Finding the biaxial strain in its plane that sets the film height of ZrSnSe4 (single layer)

For ZrSnSe4 (single layer) we seek the biaxial strain in its plane that brings its film height to 3.201 Å, allowing a tolerance of 0.006 Å. The calculations are run with PBEsol in SIESTA. It should be borne in mind that the computations are limited to -1.6, -0.8, 0, +0.8 and +1.6 %.

We begin at -1.6 % and obtain 3.267 Å. The opening run, at an extreme setting, gave too high a value. That leaves settings on a single side. Next is -0.8 %, with a result of 3.240 Å.

A linear estimate from the last two runs puts the target at roughly +0.36 %. The nearest setting we can use is 0 %, and there the result is 3.214 Å. Since the last step helped without reaching the target, we carry on to +0.8 % and find 3.185 Å. The target of 3.201 Å lies between the results for 0 % and +0.8 %, which are neighbouring settings, but neither result is within the tolerance. The closer of the two is 0 %, with 3.214 Å. A straight line between the two results reaches the target at about +0.36 %.